There are 8 sheets that contain hafnium to choose from. We look for one with an ionisation energy of 6.46 eV, within 0.03 eV. The ionisation energy is calculated with LDA in VASP, one candidate at a time. These calculations start from structures relaxed with PBE+D3(BJ). The band gap of each candidate was calculated earlier. The next table gives these values.

| candidate | form | band gap (eV) |
|---|---|---|
| ZrHf2Se6 | 2 layers | 0.24 |
| ZrHfSn2S8 | 2 layers | 1.10 |
| ZrHfSnSe6 | 2 layers | 0.21 |
| ZrHf3S8 | 2 layers | 0.93 |
| HfSn2SeS5 | 2 layers | 0.38 |
| ZrHfSe4 | single layer | 0.29 |
| HfSe2 | 5 layers | 0.21 |
| Hf3Se2S4 | single layer | 0.69 |

For sheets that contain hafnium, earlier results link two properties. A larger band gap mostly comes with a higher ionisation energy. We pick candidates with this in mind.

First comes HfSn2SeS5. The calculated ionisation energy is 6.25 eV. The last result is too low. We therefore try Hf3Se2S4, whose band gap of 0.69 eV is larger. This gives 6.04 eV. Here the rule of thumb does not hold. The result for Hf3Se2S4 went the wrong way. The band gap is not the only thing that counts. We try further candidates. We are below the target. Next is ZrHfSn2S8, with a larger band gap of 1.10 eV. Its result is 6.74 eV. The last two results give a linear estimate. The target should lie at a band gap of about 0.94 eV. Among those left, ZrHf3S8 is closest at 0.93 eV. It yields 6.48 eV. This crystal meets the tolerance. The search ends after four runs.